Aim of this series: pick out, from 12 crystals of space group Fm-3m, a crystal with a refractive index of 1.979 within 0.030, calculating one candidate at a time with r2SCAN in the unnamed plane-wave code. Earlier calculations had given the band gap for every candidate. These values are listed below.

| candidate | band gap (eV) |
|---|---|
| Cs2GeF6 | 7.370 |
| Sr2ZrTiO6 | 2.913 |
| GeF3 | 4.279 |
| Sr2NbAlO6 | 3.496 |
| Ba2ZrSnO6 | 4.789 |
| K2AgSbCl6 | 1.578 |
| Cs2SiF6 | 8.094 |
| Rb2SnCl6 | 3.048 |
| Sr2NbGaO6 | 3.812 |
| Cs2ZrBr6 | 3.171 |
| BaSrTi2O6 | 2.214 |
| Ca2TaAlO6 | 4.149 |

The next candidate was chosen using earlier results for crystals of space group Fm-3m, in which a larger band gap mostly came with a lower refractive index.

First candidate: Sr2ZrTiO6. Its refractive index came out as 2.192.

To bring the value down toward the target, a larger band gap was tried: Ca2TaAlO6, at 4.149 eV, which gave 2.006.

The value fell within the tolerance, so the search ended with this crystal.